Here we search 15 crystals of three elements for one with a minimum direct gap of 2.9 eV, accepting a deviation of 0.1 eV. The calculations, made one candidate at a time, use PBEsol in SIESTA 5.4.2.

We already know the mean atomic mass of all candidates. It is listed below.

```
candidate         mean atomic mass (u)
Zn5CdS6 (R3m)                     52.6
LaSb3O9 (C222_1)                  49.9
ZrSO (P4/nmm)                     46.4
MgZnO2 (Pmmn)                     30.4
AlGa2P3 (P3m1)                    43.2
Ge3SnTe4 (C2/m)                  105.9
LaScO3 (Pnma)                     46.4
ZnPbS2 (P3m1)                     84.2
TiGeO4 (P-3m1)                    30.7
BaTiO3 (P4mm)                     46.6
CaCu2S2 (P-3m1)                   46.3
NaBrO3 (P2_13)                    30.2
Al3Sb2As (I-4m2)                  66.6
Ag2WO4 (spinel)                   66.2
Zn3HgTe4 (R3m)                   113.4
```

Among crystals of three elements, a higher mean atomic mass has mostly gone together with a smaller minimum direct gap in earlier results. This helps us decide which candidate to try next.

1. For the first run we choose Ag2WO4, and obtain 1.5 eV.
2. This is too low, so we next choose a crystal with a lower mean atomic mass: TiGeO4, whose mean atomic mass is 30.7 u. It gives 2.9 eV.

Since the value lies within the tolerance, this is the crystal we set out to find. In total the search required two runs.